We calculate the volume per atom of 12 crystals of space group I-42d with r2SCAN in VASP, one candidate at a time, until one comes within 0.3 Å³ of 21.7 Å³. The table below lists the mean atomic mass of each candidate, which is already known.

| candidate | mean atomic mass (u) |
|---|---|
| GaCuSe2 | 72.8 |
| ZnSnP2 | 61.5 |
| ZnSiP2 | 38.9 |
| ZnGeP2 | 50.0 |
| GaBAs2 | 57.6 |
| CdGeAs2 | 83.7 |
| CO2 | 14.7 |
| AgInTe2 | 119.5 |
| SiS2 | 30.7 |
| Ga2SbAs | 84.0 |
| CdSb2C | 92.0 |
| InBAs2 | 68.9 |

Among crystals of space group I-42d, a higher mean atomic mass has mostly gone with a larger volume per atom in earlier results, and the search uses this to choose candidates.

First up is ZnSiP2. The calculation gives a volume per atom of 18.9 Å³. The result is below the target. Next is GaBAs2, whose mean atomic mass is higher at 57.6 u, and it comes out at 17.8 Å³. For GaBAs2, the value went the wrong way despite the rule of thumb. The mean atomic mass does not tell the whole story. We need to go up, so we try GaCuSe2, whose mean atomic mass of 72.8 u is higher. The calculation gives 21.8 Å³. This is the crystal we were looking for, and the search ends here.